We want to find, among 9 crystals that contain ruthenium, a crystal whose basal-plane Drude plasma energy is 6.79 eV, allowing 0.10 eV. The basal-plane Drude plasma energy is calculated for one candidate after another with PBEsol in GPAW 26.7.0. For each candidate the Fermi velocity is known from earlier calculations, and the values are as follows.

```
candidate  structure  mean Fermi velocity (×10⁵ m/s)
PtRu2      CdI2 type                           5.211
VRuGe          P-6m2                           3.979
Nb2RuMo       P4/mmm                           4.006
NiRuGe2       P4/mmm                           4.288
AlGaRu2       P4/mmm                           4.585
Al2PtRu       P4/mmm                           7.540
Nb2CuRu       I4/mmm                           4.504
CuRuW2        I4/mmm                           3.386
TiAlPtRu        P4mm                           3.368
```

In earlier results for crystals that contain ruthenium, the Fermi velocity and the basal-plane Drude plasma energy mostly rise together: a higher Fermi velocity tends to come with a higher basal-plane Drude plasma energy. This informs which candidate we take.

The first candidate is Nb2CuRu, and its basal-plane Drude plasma energy comes out as 5.88 eV. That is too low, so we turn to a crystal with a higher Fermi velocity: PtRu2, whose Fermi velocity is 5.211 ×10⁵ m/s. It gives 8.84 eV. If we draw a straight line through the last two results, the target falls at a Fermi velocity of roughly 4.721 ×10⁵ m/s. The closest candidate left is AlGaRu2, at 4.585 ×10⁵ m/s, which yields 7.37 eV. Let us take stock. The results so far, read together with the guiding rule, place the wanted Fermi velocity between 4.504 ×10⁵ m/s and 4.585 ×10⁵ m/s, with 6.79 eV as the aim. No candidate we have not yet tried falls inside that window, so the search stops here. The nearest we came was 7.37 eV, for AlGaRu2.